Search among crystals that contain vanadium for a crystal with the wanted formation energy

Runs with PBE in GPAW are made on 10 crystals that contain vanadium, one candidate at a time, to find one with a formation energy of -2.4385 eV/atom to within 0.0800 eV/atom. Each candidate's mean atomic mass is already on hand and is given in the table below.

| candidate | mean atomic mass (u) |
|---|---|
| V2AlC (P6_3/mmc) | 35.2 |
| HfV3O8 (Cmmm) | 38.3 |
| VAlCu4O8 (P2/m) | 32.9 |
| ZrVC2 (P4/mmm) | 41.5 |
| TaVMo (P3m1) | 109.3 |
| Ca2VInO6 (P2_1/c) | 34.2 |
| MgVP2 (P6_3/mmc) | 34.3 |
| NbV3O8 (P2/m) | 31.1 |
| ScV2N2Cl (P-6m2) | 35.1 |
| Mg2VAlO6 (Cc) | 22.3 |

Among crystals that contain vanadium, a higher mean atomic mass has mostly gone with a higher formation energy in earlier results. The search uses this as a guide.

We begin with MgVP2. Its formation energy is calculated as -0.5249 eV/atom. As the result is above the target, the next candidate should have a lower mean atomic mass. Mg2VAlO6, at 22.3 u, comes out at -2.6137 eV/atom. The last two results, joined by a straight line, point to a mean atomic mass of about 23.3 u. Running NbV3O8 (31.1 u), the nearest remaining, gives -2.3981 eV/atom. This crystal meets the target of -2.4385 eV/atom, so no further candidates need checking.